Which of 16 nitrogen-doped crystals that contain oxygen has a gap between filled and empty levels of 1.78 eV, within 0.06 eV? The gap between filled and empty levels is calculated with r2SCAN in the unnamed code, one candidate at a time.

Previous calculations provide the following change in volume per atom for the candidates.

| candidate | crystal structure | defect | change in volume (%) |
|---|---|---|---|
| CdHClO | P6_3mc | N-doped, cell of 32 atoms | 0.46 |
| MgZn3O4 | P3m1 | N-doped, cell of 32 atoms | 0.20 |
| Nb2Cu3O8 | P-1 | N-doped, cell of 26 atoms | -0.23 |
| Cu2O | Pn-3m | N-doped, cell of 24 atoms | -0.46 |
| Y2Ti2O7 | Fd-3m | N-doped, cell of 44 atoms | 0.58 |
| Na2SO4 | Fddd | N-doped, cell of 28 atoms | 1.19 |
| BaBe3O4 | P-62c | N-doped, cell of 64 atoms | 0.41 |
| ZrTi3O8 | C222 | N-doped, cell of 36 atoms | 0.34 |
| Li2MnO3 | C2/m | N-doped, cell of 36 atoms | 0.52 |
| Ag2O | Pn-3m | N-doped, cell of 24 atoms | -0.97 |
| Na3InP2O8 | C2/m | N-doped, cell of 42 atoms | 0.76 |
| Al4SnO8 | C2/m | N-doped, cell of 39 atoms | 0.70 |
| Ba2LaRuO6 | P-1 | N-doped, cell of 40 atoms | 0.39 |
| MnIn2O4 | spinel | N-doped, cell of 28 atoms | -0.76 |
| LaYGeO5 | Pc | N-doped, cell of 32 atoms | 1.28 |
| MnHO2 | P2_1/c | N-doped, cell of 32 atoms | -1.95 |

Among nitrogen-doped crystals that contain oxygen, a larger change in volume per atom has mostly gone with a larger gap between filled and empty levels in earlier results. The search uses this as a guide.

The first candidate is N-doped BaBe3O4. Its gap between filled and empty levels comes out as 0.00 eV. This is too low, so the next candidate has a larger change in volume per atom: N-doped LaYGeO5, with 1.28 %. It gives 1.77 eV. N-doped LaYGeO5 meets the target of 1.78 eV with 1.77 eV, after two runs.